The aim is a strain normal to the plane of 1.993 % for LaPd5 (P6/mmm), with a tolerance of 0.200 %. The required biaxial strain in the (0001) plane is located by a series of r2SCAN calculations in VASP. The settings considered here are restricted to -3, -1.5, +1.5 and +3 %.

The first run, at −3 %, yields 2.437 %.

It is known that a crystal that is stretched in a plane usually gets thinner across it. With the current value too high, the calculation was therefore repeated at −1.5 %, which yielded 1.248 %. The results for −3 % and −1.5 % lie on either side of 1.993 %, and no other settings are available between them. Since both miss the tolerance, the search is concluded without success. The closer result, 2.437 %, belongs to −3 %, and a linear estimate places the target near −2.4 %.